This search looks for the share of Hf replaced by Zr at which the lattice parameter a of BaSrHf2O6 (Cmcm) hits 8.318 Å to within 0.003 Å, using PBE as implemented in VASP. The setup allows runs at 0, 25, 50, 75 and 100 % and at nothing in between.

Our first setting is 25 %. It gives 8.306 Å. We are below the target and do not yet know which way to move. So the next run is at 75 %, which gives 8.333 Å. A straight line through the last two runs reaches the target at about 47 %. The nearest setting we can use is 50 %, and it gives 8.320 Å. The result lies within the tolerance, and we stop the search at this point.